The search here runs through 11 crystals of space group Amm2, looking for a formation energy of -2.85 eV/atom within 0.10 eV/atom. Each candidate is calculated in turn with r2SCAN+D3(BJ)-ATM, using the unnamed plane-wave code.

For every candidate, the volume per atom is known from previous calculations:

```
candidate     volume per atom (Å³)
AlGa2InAs4                  23.896
Zr3TiN4O2                   16.769
AlGa2InSb4                  30.158
LiAlTe2                     26.614
NaLaZr2O6                   13.967
NaAlTe2                     28.167
Ga3InSb3As                  28.555
RbTaO3                      13.172
In8Ge2Sb4SeS                31.584
Ga3InAsP3                   21.961
AlGa2InP4                   21.423
```

A useful pattern holds for crystals of space group Amm2 in earlier results: a larger volume per atom mostly comes with a higher formation energy.

1. To begin, AlGa2InSb4 is calculated. Its formation energy is -0.20 eV/atom.
2. Above the target, then. Next in line is Zr3TiN4O2, chosen for its smaller volume per atom of 16.769 Å³, and it gives -2.30 eV/atom.
3. Joining the last two results with a straight line points to a volume per atom of roughly 13.262 Å³. That makes RbTaO3, with 13.172 Å³, the next choice. It returns -2.87 eV/atom.

That matches the target of -2.85 eV/atom, so this crystal is the one sought.